We want the biaxial strain in its plane at which WMoTe4 (single layer) has a minimum direct gap of 1.205 eV, give or take 0.009 eV. I used r2SCAN in GPAW 26.7.0 to find it. I took structures that had already been relaxed with PBEsol. I can only run it at 0, +0.5, +1 and +2 %.

Starting at 0 %, I got 1.249 eV. My first run sat at the very end of the available settings. Its value came out too high. So the search can only move in one direction. I ran +0.5 % next. The result is 1.208 eV. This one is within the tolerance. The search is finished.